For NbMoN2 (P-6m2), the biaxial strain in the (0001) plane was sought at which the calculated strain normal to the plane equals 1.475 % within 0.100 %. All runs used PBEsol in GPAW. Only the settings -2, -1, +1 and +2 % were accessible in the calculations.

At +2 %, the initial value is -1.248 %. So far the result is too low, and a crystal that is stretched in a plane usually gets thinner across it. The search therefore moves to +1 %, where the value is -0.629 %. Next, -2 % is chosen as the available setting nearest to -2.4 %, where a straight line through the last two results meets the target. It gives 1.456 %. With this value inside the tolerance, the search is complete.